Setting the volume per atom of PbBiSbTe4 (I-4m2) by pressure

Using VASP at the r2SCAN level, we searched for the pressure giving PbBiSbTe4 (I-4m2) a volume per atom of 32.999 Å³, within 0.100 Å³. Calculations can only be run at the following settings: 0, 1, 2, 3 and 4 GPa.

We started at 0 GPa, which gives 35.914 Å³. At this stage the value is too high. Given that pressure lowers the volume per atom, the next setting is 2 GPa, at 34.292 Å³. A straight line through the last two runs reaches the target at about 3.6 GPa. The nearest available setting is 4 GPa, which gives 32.986 Å³. Close enough to 32.999 Å³, so the search is complete.

The full sequence of runs is set out below in the order in which they were made.

```
pressure (GPa)  volume per atom (Å³)
0                             35.914
2                             34.292
4                             32.986
```